For MgGa4CdO8 (F-43m), the strain along [110] under uniaxial stress is sought at which the uniaxial stress comes to 3.2 GPa, with a tolerance of 0.3 GPa. Each run uses MACE-MPA-0 as implemented in MACE. The available runs are restricted to the settings -2, -1, +1 and +2 %.

A first calculation at -2 % gives -3.5 GPa.

As the current value is too low and more stretching needs more tensile stress, the search moves to +1 %. The result there is 1.7 GPa.

A straight line through the last two runs reaches the target at about +1.9 %. The nearest available setting is +2 %, which gives 3.3 GPa.

The run at +2 % gives 3.3 GPa and thus meets the target of 3.2 GPa, after three runs.